Search over biaxial strain in the (0001) plane for a chosen volume per atom of Zr5C2N3 (R-3m)

The task is to find the biaxial strain in the (0001) plane at which the volume per atom of Zr5C2N3 (R-3m) reaches 13.004 Å³, within 0.040 Å³. Each run is a SevenNet-l3i5 calculation in SevenNet 0.13.0. The workflow accepts -2.4, -1.2, 0, +1.2 and +2.4 % as settings and no others.

Starting at 0 %, the run returns 12.643 Å³. The current value is too low. Since stretching a crystal usually gives it more volume, the next run uses +1.2 %, which gives 12.822 Å³. A straight line through the last two runs reaches the target at about +2.4 %. The nearest available setting is +2.4 %, which gives 13.004 Å³. The result matches the target 13.004 Å³ within the tolerance, so no further runs are needed.